This section looks for a crystal among 10 crystals of space group C2/m whose maximum zone-centre phonon frequency without LO shift is 208.0 cm⁻¹, within 20.0 cm⁻¹. Candidates are calculated one after another with PET-OMAD-S in UPET. For each candidate, the volume per atom is already known from earlier calculations:

```
candidate   volume per atom (Å³)
Ag3BiSe4                  22.206
HfTiN2                    10.415
Ti4Fe2O                   12.703
Ge3SnS4                   20.203
Ge3SnSe4                  22.633
Zr2HfTi3N6                10.581
YSc3In2N6                 12.200
Ge7C                      19.698
Ge3SnTe4                  26.857
Ti2W3                     15.623
```

Among crystals of space group C2/m, a larger volume per atom has mostly gone with a lower maximum zone-centre phonon frequency without LO shift in earlier results, and the search uses this as a guide.

For Ti4Fe2O, the first candidate, the result is 620.4 cm⁻¹. Too high. The search turns to Ge3SnSe4, whose volume per atom of 22.633 Å³ is larger, and finds 161.9 cm⁻¹. A straight line through the last two results puts the target at a volume per atom of about 21.635 Å³. Of the remaining candidates, Ag3BiSe4 comes nearest (22.206 Å³), and it gives 194.8 cm⁻¹. With this result, the search has found its crystal.